Here we search among crystals. There are 11 crystals of three elements to choose from. We want a minimum direct gap of 3.23 eV (within 0.10 eV). Each calculation uses VASP with r2SCAN+D3(BJ) and covers one candidate. The crystal structures were relaxed beforehand, with PBEsol. Below is the known mean atomic mass of each candidate.

```json
[
  {"candidate": "Al5As3P2 (Cm)", "mean atomic mass (u)": 42},
  {"candidate": "KSbO3 (Pnma)", "mean atomic mass (u)": 42},
  {"candidate": "CsGeBr3 (R3m)", "mean atomic mass (u)": 89},
  {"candidate": "ZnCd5O6 (P-3m1)", "mean atomic mass (u)": 60},
  {"candidate": "SiGeSn (C2/m)", "mean atomic mass (u)": 73},
  {"candidate": "GaAlP2 (Pmc2_1)", "mean atomic mass (u)": 40},
  {"candidate": "GaAlSb2 (R3m)", "mean atomic mass (u)": 85},
  {"candidate": "GaAlSb2 (Cm)", "mean atomic mass (u)": 85},
  {"candidate": "Si5PbC6 (P3m1)", "mean atomic mass (u)": 35},
  {"candidate": "Ge2SiN4 (P2_1/m)", "mean atomic mass (u)": 33},
  {"candidate": "CdCN2 (I-42d)", "mean atomic mass (u)": 38}
]
```

Among crystals of three elements, a higher mean atomic mass mostly goes with a smaller minimum direct gap. This guides our choice.

1. The first candidate is Ge2SiN4. Its minimum direct gap comes out at 3.45 eV.
2. Above the target, so the next candidate should have a higher mean atomic mass. CdCN2, at 38 u, gives 3.21 eV.

This crystal meets the target, 3.23 eV, and we stop after two runs.